At which pressure does the elastic constant C11 of Ru (hcp) reach 662.0 GPa, within 2.0 GPa? Calculations with PBEsol in VASP answer this. Calculations are available only at the following settings: 0, 1.5, 3 and 4.5 GPa.

The first run, at 3 GPa, gives 651.2 GPa.

Since the result is too low and one run cannot tell the direction, a second run follows at 0 GPa. It gives 628.6 GPa.

The last two runs, joined by a straight line, point to about 4.4 GPa. The run at 4.5 GPa, the nearest setting, gives 662.3 GPa.

The search is complete, since the result now meets the target of 662.0 GPa within the tolerance. It used three runs.